A lattice parameter c of 29.1238 Å, within 0.0600 Å, is targeted for Si3C2 (Imm2) by varying the pressure. All runs were made in VASP with PBE. Calculations can be carried out at 0, 5, 10, 15 and 20 GPa only.

Starting at 0 GPa, the result is 29.7995 Å. The value so far is too high. Since pressure usually shortens the lattice parameters, the next run uses 10 GPa, which gives 28.9681 Å.

The target is bracketed by 0 GPa and 10 GPa. At 5 GPa, which lies between them, 29.2688 Å is obtained. The search ends without a match. The settings 5 GPa and 10 GPa are neighbours and bracket the target of 29.1238 Å, yet both results lie outside the tolerance. 5 GPa comes closest, giving 29.2688 Å, and linear interpolation places the target at about 7.4 GPa.